Identifying a crystal of specified minimum direct gap among crystals that contain titanium

Among 9 crystals that contain titanium, one with a minimum direct gap within 0.10 eV of 2.62 eV is sought. Calculations are performed with PBEsol in VASP for a single candidate at a time. Earlier calculations provide the mean nearest-neighbour distance for every candidate, as given in the following table.

```
candidate           mean nearest-neighbour distance (Å)
ZrHf2TiO8 (I-4)                                    1.97
Ti2Bi2O7 (Fd-3m)                                   2.04
Mg2TiO4 (spinel)                                   1.91
CsTiTlCl6 (P3m1)                                   2.55
SrTiO3 (R3c)                                       2.05
Mg4HfTiO8 (P222_1)                                 1.97
TiMn2SnO6 (R3)                                     1.99
TiSi5N8 (I-4)                                      1.75
HfTiPb2S6 (Amm2)                                   2.41
```

Among crystals that contain titanium, a larger mean nearest-neighbour distance has in earlier results mostly gone with a smaller minimum direct gap, and the selection is guided accordingly.

The first candidate is Mg4HfTiO8, with a calculated minimum direct gap of 3.64 eV.

As the result exceeds the target, the next candidate should have a larger mean nearest-neighbour distance. SrTiO3, at 2.05 Å, is chosen and yields 2.05 eV.

A linear estimate from the two latest results gives a mean nearest-neighbour distance of approximately 2.02 Å. Of the candidates not yet calculated, Ti2Bi2O7 lies nearest at 2.04 Å, and it yields 2.65 eV.

It is thus the crystal that was sought, and the search ends here.